Out of 17 crystals of space group Cm, which one has a mean nearest-neighbour distance of 2.129 Å, to within 0.030 Å? I calculated the candidates one by one with PET-OMAD-S in UPET 0.3.1. As a guide, the mean atomic mass of all candidates is listed here.

| candidate | mean atomic mass (u) |
|---|---|
| ZrHf3Si8 | 70.95 |
| Y3Sc4N7 | 38.90 |
| Zr2Nb3C2N3 | 52.72 |
| Zn2Cd2HgSeS4 | 76.34 |
| MgCdTe2 | 97.98 |
| Zn3CdHgTe5 | 114.71 |
| Al2In3SbAs4 | 81.99 |
| YSc2InN4 | 43.71 |
| InB2N3 | 29.74 |
| Si2SnPbC2 | 67.68 |
| GaB4P5 | 26.78 |
| Hf2CN | 95.75 |
| ScSbTe2S | 90.80 |
| ZnCd4Se5 | 90.99 |
| Al3SbPN | 41.28 |
| Hg5Se2S3 | 125.71 |
| AlGa6Sb2As5 | 75.96 |

For crystals of space group Cm, earlier results show that those with a higher mean atomic mass mostly have a larger mean nearest-neighbour distance. That helps decide which candidate to try next.

1. For the first calculation I took Hf2CN. The result is 2.261 Å.
2. Since the result is too high, I moved to a crystal with a lower mean atomic mass, namely Al2In3SbAs4 (81.99 u), which gives 2.545 Å.
3. For Al2In3SbAs4 the result moved away from the target, which shows that the mean atomic mass alone is not a reliable guide. Since the result is too high, I moved to a crystal with a lower mean atomic mass, namely Al3SbPN (41.28 u), which gives 2.118 Å.

This crystal matches the target within tolerance, which ends the search.